# Pressure required for a given volume per atom of SnP3 (R-3m)

At which pressure does SnP3 (R-3m) attain a volume per atom of 20.45 Å³, within 0.10 Å³? The question was addressed by a series of r2SCAN calculations in the unnamed plane-wave code. Of all conceivable settings, runs are possible only at 0, 2, 4 and 8 GPa.

The first setting tested was 0 GPa, giving 21.28 Å³.
Because pressure lowers the volume per atom, a result that is too high indicates on which side the next setting lies. 2 GPa was therefore run, giving 20.41 Å³.
This is within the tolerance of the target, and the search was ended after two runs.